### Tuning the strain normal to the plane of InSe (P-6m2) by biaxial strain in the (0001) plane

Target: a strain normal to the plane of 2.16 % for InSe (P-6m2), within 0.20 %. Calculations with PBE+D3(BJ) in GPAW search over biaxial strain in the (0001) plane. Runs can be made at -3, -1.5, +1.5 and +3 % and at no other settings.

The search starts at -1.5 % and gets 1.10 %.

The value so far is too low. Since a crystal that is stretched in a plane usually gets thinner across it, the next run uses -3 %, which gives 2.16 %. That is close enough to 2.16 %, within tolerance, so no further run is made.